Calculations with PBEsol in Quantum ESPRESSO determine the minimum direct gap of 11 crystals of space group P3m1 that contain phosphorus, one at a time, until one comes to 0.5 eV, within 0.1 eV.

Earlier calculations provide the formation energy of all candidates. They are listed here.

\begin{tabular}{lr}
\hline
candidate & formation energy (eV/atom) \\
\hline
Al3GaAs2P2 & -0.4593 \\
GaBSbP & -0.0187 \\
Ga3In3AsP5 & -0.2681 \\
Al2In2AsP3 & -0.3369 \\
AlGa3In2P6 & -0.3292 \\
CaMg2AsP & -0.9568 \\
AlTlAsP & -0.1095 \\
Al3AsP2 & -0.5239 \\
Al3InAs2P2 & -0.3946 \\
AlGa5In2P8 & -0.3456 \\
ScAl2Ga3P6 & -0.5170 \\
\hline
\end{tabular}

For crystals of space group P3m1 that contain phosphorus, earlier results link the formation energy to the minimum direct gap: where the formation energy is higher, the minimum direct gap is mostly smaller. The choice of candidates follows this.

AlTlAsP comes first and gives a minimum direct gap of 0.2 eV. The target lies above this value, so AlGa3In2P6, at a lower formation energy of -0.3292 eV/atom, is calculated next: 0.8 eV. Linear estimation places the target at a formation energy near -0.2193 eV/atom. Among the candidates left, Ga3In3AsP5 lies nearest, at -0.2681 eV/atom, and its result is 0.6 eV. This crystal meets the target of 0.5 eV, so the search stops here.